YSb (rock salt): the share of Sb replaced by P that gives a lattice parameter a of 3.96 Å within 0.02 Å is sought. Each run uses PBEsol in Quantum ESPRESSO. Runs are possible only at 0, 33.3, 66.7 and 100 %.

At 66.7 % the result is 4.10 Å.

Result too high, direction unknown. At 0 %: 4.32 Å.

Wrong direction. Switching to 100 % gives 3.96 Å.

Close enough to the target of 3.96 Å. Search finished.

All runs described above are listed below in the order they were made.

| share replaced (%) | a (Å) |
|---|---|
| 66.7 | 4.10 |
| 0 | 4.32 |
| 100 | 3.96 |